Picking out a crystal of wanted ionisation energy from sheets that contain iodine

Which of 8 sheets that contain iodine has an ionisation energy of 6.612 eV, within 0.020 eV? We calculate the ionisation energy one candidate at a time with r2SCAN+rVV10 in VASP 6.6.1. Before these calculations, the crystal structures were relaxed with r2SCAN+D3(BJ).

Earlier calculations give the band gap of each candidate, listed below.

| candidate | form | band gap (eV) |
|---|---|---|
| PbI2 | 2 layers | 2.817 |
| InTeI | 2 layers | 1.531 |
| ThTe2I2 | 2 layers | 1.373 |
| SbAsI6 | single layer | 2.273 |
| LaIO | single layer | 3.937 |
| SnPbI6 | 2 layers | 1.052 |
| ZrIN | 2 layers | 1.710 |
| MgZnI4 | 2 layers | 2.448 |

Among sheets that contain iodine, a larger band gap has mostly gone with a higher ionisation energy in earlier results, and the search uses this as a guide.

Starting from ThTe2I2, the calculated ionisation energy is 5.665 eV.

Since the result falls short, the next pick has a larger band gap: PbI2 at 2.817 eV, yielding 6.599 eV.

This crystal is the one sought, so the search ends after two runs.